Calculations with LDA in GPAW were run one candidate at a time to find which of 15 crystals of the CsCl type had an elastic constant C11 of 124.0 GPa, within 20.0 GPa.

Earlier calculations had given the mean nearest-neighbour distance for every candidate. The values were as follows.

| candidate | mean nearest-neighbour distance (Å) |
|---|---|
| ZnAu | 2.6857 |
| AlCo | 2.4249 |
| ScRu | 2.7138 |
| VMn | 2.4366 |
| CdAu | 2.8433 |
| WMo | 2.7014 |
| CdAg | 2.8223 |
| AlIr | 2.5726 |
| YZn | 3.0060 |
| GaAg | 2.7613 |
| AlFe | 2.4427 |
| HfCo | 2.6670 |
| AlRh | 2.5611 |
| TaMo | 2.7459 |
| TiOs | 2.6300 |

Previous results for crystals of the CsCl type pointed to a lower elastic constant C11 in those with a larger mean nearest-neighbour distance, and this served as the guide for the search.

First, ZnAu was calculated, giving an elastic constant C11 of 169.6 GPa.

With the result too high, we chose TaMo, whose mean nearest-neighbour distance of 2.7459 Å was larger. Its calculation gave 429.9 GPa.

Against expectation from the rule of thumb, the value for TaMo moved away from the target, so other factors besides mean nearest-neighbour distance played a part. The search was continued. Because the last result was too high, YZn, with a larger mean nearest-neighbour distance of 3.0060 Å, was calculated next and gave 102.5 GPa.

Since the value was too low, the next candidate had a smaller mean nearest-neighbour distance. This was CdAu, with a mean nearest-neighbour distance of 2.8433 Å, and it gave 134.9 GPa.

This was the crystal in question, found after four runs.